For ZrHf2NbO8 (Pmm2) I look for the biaxial strain in the (001) plane that brings the volume per atom to 11.29 Å³ within 0.04 Å³. The runs are PBE calculations done in VASP. Only the settings -2, -1, 0, +1 and +2 % are open to calculation.

I start at 0 % and obtain 11.18 Å³. I next try +2 %, because the current value is too low and stretching a crystal usually gives it more volume. The run gives 11.54 Å³. A straight line through the last two runs reaches the target at about +0.6 %. The nearest setting available is +1 %, which gives 11.36 Å³. No available setting meets the target. The neighbouring settings 0 % and +1 % give results on either side of 11.29 Å³, and neither is close enough. I report +1 % as the closest, with 11.36 Å³, and estimate by linear interpolation that the target would be reached at about +0.6 %.